This entry records a search for the biaxial strain in the (100) plane that brings the minimum direct gap of ZrHfCl8 (P-1) to 3.90 eV, with a tolerance of 0.01 eV. Each run uses r2SCAN in VASP 6.6.1. The crystal structures were relaxed beforehand with PBE+D3(BJ). The settings open to calculation are limited to -3.6, -2.4, -1.2 and 0 %.

A first run at −3.6 % yields 3.88 eV. A value below the target from the first run, taken at an end of the range, leaves only one direction open. Next in that direction is −1.2 %, with a result of 3.98 eV.

Since the target falls between the values at −3.6 % and −1.2 %, −2.4 % is tried next. It gives 3.93 eV. No available setting reaches 3.90 eV within the tolerance. The adjacent settings −3.6 % and −2.4 % give results on either side of it. Setting −3.6 % is the closer, with 3.88 eV, and a linear estimate between the two gives about −3.1 %.